We seek the strain along [100] under uniaxial stress at which W3MoO12 (I4mm) has a density of 6.290 g/cm³, to within 0.007 g/cm³. The answer comes from HSE06 calculations run in VASP 6.6.1. Calculations are available only at -2.4, -1.2, 0, +1.2 and +2.4 %.

The first setting tried is 0 %. It gives 6.261 g/cm³. The value so far is too low. It is known that stretching a crystal usually lowers its density. The next run therefore uses -2.4 %, which gives 6.313 g/cm³. A straight line through the last two runs reaches the target at about -1.3 %. The nearest available setting is -1.2 %, which gives 6.294 g/cm³. This lies within the tolerance of the target, and the search ends.